**A target net spin moment per atom among crystals of four elements**

Which of these 10 crystals of four elements has a net spin moment per atom of 0.205 μB, within 0.050 μB? We find out by calculating one candidate after another with PBEsol in GPAW.

The table lists the density of states near the Fermi level of every candidate, taken from earlier calculations.

| candidate | DOS within 0.2 eV of the Fermi level (states/eV per atom) |
|---|---|
| Sr2RuSnO6 (C2/m) | 0.49 |
| Fe2CoNi2Pd3 (Amm2) | 0.68 |
| Fe5CoCuPt (P4/mmm) | 0.89 |
| La2AlRuO6 (R-3) | 0.45 |
| TaRuPb2O6 (P4/mmm) | 0.31 |
| MnInFeCo (F-43m) | 1.26 |
| NiPd2Pt2Ge (Pmmm) | 0.86 |
| LuFe2B2C (I4/mmm) | 0.45 |
| CdCu2SnO4 (Imm2) | 0.37 |
| CrNiBi2O6 (P4mm) | 0.38 |

Earlier results on crystals of four elements link the two properties. Where the density of states near the Fermi level is higher, the net spin moment per atom is mostly larger as well, and this guides which candidate to try.

1. The first crystal calculated is Fe5CoCuPt. Result: 1.854 μB.
2. Above target. Next is TaRuPb2O6, with a lower density of states near the Fermi level of 0.31 states/eV per atom. Result: 0.094 μB.
3. A linear estimate puts the required density of states near the Fermi level at about 0.35 states/eV per atom. Among the remaining crystals CdCu2SnO4, at 0.37 states/eV per atom, is nearest. Its result is 0.086 μB.
4. That is further off, although the density of states near the Fermi level of CdCu2SnO4 pointed the other way. So the density of states near the Fermi level is only a guide. The search continues. Since that is too low, we pick a crystal with a higher density of states near the Fermi level, namely La2AlRuO6 at 0.45 states/eV per atom. It gives 0.100 μB.
5. Too low. So next a crystal with a higher density of states near the Fermi level: Sr2RuSnO6, whose density of states near the Fermi level is 0.49 states/eV per atom. It gives 0.200 μB.

So this is the crystal we were looking for.